Calculations with vdW-DF-C09 in SIESTA 5.4.2 were used to find the biaxial strain in the (001) plane at which ZrHf3O8 (P-4m2) has a minimum direct gap of 4.444 eV, within 0.010 eV. The geometries come from an earlier relaxation with r2SCAN. Runs can be performed at -3, -2, -1 and 0 %, and at no other setting.

The first run, at -3 %, gave 4.508 eV.

The search began at an extreme setting. That run gave a value above the target. All remaining candidates therefore lie on one side. The next run, at -1 %, gives 4.368 eV.

A linear estimate from the last two runs places the target near -2.1 %. We used the nearest available setting, -2 %, and obtained 4.438 eV.

This lies within the tolerance of the target value. No further runs are needed.